The task is to find which of 11 crystals of three elements has a lattice thermal conductivity at 300 K of 17.7 W/(m K), to within 2.0 W/(m K). The lattice thermal conductivity at 300 K is calculated for one candidate at a time with PET-OMAD-S+D3(BJ) in UPET 0.3.1. For guidance, the mean atomic mass of each candidate, already known, is tabulated below.

| candidate | mean atomic mass (u) |
|---|---|
| Al2InP3 (Imm2) | 44 |
| Al2GaP3 (Imm2) | 36 |
| Al2GaP3 (P3m1) | 36 |
| AlInAs2 (P-4m2) | 73 |
| MgZrN2 (R-3m) | 36 |
| ZnAl2Se4 (I-4) | 62 |
| Be2SeS (I-42d) | 32 |
| AlGa3P4 (R3m) | 45 |
| Zn3Te2Se (Imm2) | 88 |
| Al2GaAs3 (I-4m2) | 58 |
| Al2BP3 (Imm2) | 26 |

Among crystals of three elements, a higher mean atomic mass has generally gone with a lower lattice thermal conductivity at 300 K in earlier results, and the search is steered accordingly.

We began with AlGa3P4, which gives 48.8 W/(m K). Being too high, this points towards a higher mean atomic mass. The candidate AlInAs2, with a mean atomic mass of 73 u, gives 16.3 W/(m K). The result lies within tolerance of the target of 17.7 W/(m K), so the search closes with this crystal.